Of 13 films with (111) faces, the one whose surface energy equals 0.5 J/m² to within 0.1 J/m² is to be identified. Calculations are done singly, with MACE-MPA-0 using MACE.

From previous calculations, the following values of the mean nearest-neighbour distance are known for the candidates.

```
candidate	crystal structure	film	mean nearest-neighbour distance (Å)
Al3Ni(111)	Cu3Au type	8.9 Å	2.594
Te(111)	Pm-3m	10.9 Å	3.095
Mg2Pb(111)	antifluorite	4.0 Å	2.930
La3Ga(111)	Cu3Au type	11.4 Å	3.230
Ag(111)	fcc	12.0 Å	2.937
Ni3Pt(111)	Cu3Au type	6.2 Å	2.543
W(111)	bcc	5.5 Å	2.608
AlFe3(111)	Cu3Au type	8.3 Å	2.502
GaFe3(111)	Cu3Au type	6.2 Å	2.542
ZnPt3(111)	Cu3Au type	6.7 Å	2.739
AuBi2(111)	fluorite	4.1 Å	3.011
AlCo3(111)	Cu3Au type	6.1 Å	2.479
Cd3Ni(111)	Cu3Au type	9.5 Å	2.803
```

In earlier work on films with (111) faces, crystals with a larger mean nearest-neighbour distance have mostly shown a lower surface energy. The next candidate is chosen with this in mind. For Ni3Pt(111), the first candidate, the calculation gave 1.8 J/m². The value lies above the target. The next calculation was for Mg2Pb(111), which has a larger mean nearest-neighbour distance (2.930 Å), and the result was 0.5 J/m². This identifies the crystal in question, and no further candidates were examined.